Minimum direct gap of crystals of four elements: search for a target value

To find which of 13 crystals of four elements has a minimum direct gap of 0.9 eV within 0.2 eV, candidates are calculated singly with HSE06 in VASP. All calculations use crystal structures relaxed previously with PBEsol.

Known values of the mean atomic mass for all candidates are given below.

```
candidate           mean atomic mass (u)
Ba3BPO3 (P6_3/mmc)                  62.7
InGaZnO4 (R3m)                      44.8
Al3In2As3P2 (R3m)                   59.7
ZnPbSeS (P3m1)                      95.9
BaSrTi2O6 (P4mm)                    41.7
YGa2InO6 (P-3m1)                    43.9
CsZn4AsN2 (P4/mmm)                  62.2
Zr4Zn3SnO12 (Im-3)                  43.6
InAuAsCl (R3m)                     105.5
MgAlInO4 (R3m)                      32.9
Ba2TiSnO6 (P4mm)                    53.7
Cs2InAgF6 (Fm-3m)                   60.2
Ga2In2As3P (Pm)                     78.1
```

Earlier data on crystals of four elements show that the minimum direct gap is mostly smaller where the mean atomic mass is higher. This holds for crystals of four elements and directs the search.

The search starts with Ba2TiSnO6, which gives 4.7 eV. The target lies below this value, so InAuAsCl, at a higher mean atomic mass of 105.5 u, is calculated next: 0.9 eV. This crystal meets the target of 0.9 eV, so the search stops here.